The question taken up next concerns La2Sn2O7 (Fd-3m): which strain along [001] under uniaxial stress gives it a density of 6.836 g/cm³, to within 0.004 g/cm³? It is settled by calculations with PBEsol in the unnamed plane-wave code. Calculations are available at -3, -2, -1 and 0 % and at no other settings.

At 0 %, the starting point, the result is 6.809 g/cm³. It is known that stretching a crystal usually lowers its density. Given a value that is too low, the search turns to -1 %, where the result is 6.836 g/cm³. This lies within the tolerance of the target, and the search ends after two runs.